**Screening films with (100) faces for a target net spin moment per atom**

Which of 9 films with (100) faces has a net spin moment per atom of 0.32 μB, within 0.08 μB? To find out, we calculate the net spin moment per atom for one candidate after another with RPBE in SIESTA. These calculations start from structures that had already been relaxed with PBEsol. Earlier calculations already give the density of states near the Fermi level of each candidate, as listed in the table below.

| candidate | crystal structure | film | DOS within 0.2 eV of the Fermi level (states/eV per atom) |
|---|---|---|---|
| VO2(100) | rutile | 11.3 Å | 0.4 |
| Mn2Sb(100) | P4/nmm | 7.7 Å | 0.9 |
| CoNiRu(100) | P2_1/m | 8.7 Å | 1.5 |
| Mn2FeSn(100) | Ama2 | 4.2 Å | 0.9 |
| Mn2Fe2Co(100) | C2/m | 17.2 Å | 1.2 |
| TiNbO4(100) | I-4m2 | 5.9 Å | 0.4 |
| Ni4Pt(100) | C2/m | 10.8 Å | 1.6 |
| Sr2NbRuO6(100) | I4/m | 11.1 Å | 0.3 |
| NbVO4(100) | I-4m2 | 7.7 Å | 0.5 |

Earlier results for films with (100) faces show that those with a higher density of states near the Fermi level mostly have a larger net spin moment per atom, and this guides which candidate to try next.

Starting with CoNiRu(100), the net spin moment per atom is 0.81 μB.

That is too high, so a crystal with a lower density of states near the Fermi level is next: Mn2Fe2Co(100), whose density of states near the Fermi level is 1.2 states/eV per atom. It gives 2.00 μB.

The result for Mn2Fe2Co(100) moved away from the target, against the rule of thumb, so the density of states near the Fermi level is clearly not all that counts. The search continues. Because the result is too high, we choose Sr2NbRuO6(100) next, whose density of states near the Fermi level of 0.3 states/eV per atom is lower. Its value is 0.10 μB.

Below target. A candidate with a higher density of states near the Fermi level is taken: VO2(100), density of states near the Fermi level = 0.4 states/eV per atom, giving 0.33 μB.

Since the result agrees with the target value, 0.32 μB, within the tolerance, this is the crystal we wanted.